Reaching a set band gap in Cu2O (Pn-3m) by varying the thickness of a film with (111) faces

I looked for the thickness of a film with (111) faces at which the band gap of Cu2O (Pn-3m) hits 0.560 eV (tolerance 0.005 eV), using WC in GPAW. Geometries come from an earlier relaxation with r2SCAN. Runs are only available at 4.9, 7.3, 9.8 and 12.2 Å.

First run at 4.9 Å, result 0.762 eV. The value from the first run, at the edge of the available settings, is too high. That leaves one direction only, and 7.3 Å gives 0.570 eV. That moved the right way but too little. At 12.2 Å I get 0.483 eV. The target is bracketed by 7.3 Å and 12.2 Å. At 9.8 Å, between them, the result is 0.558 eV. This is within the tolerance, and the search is done.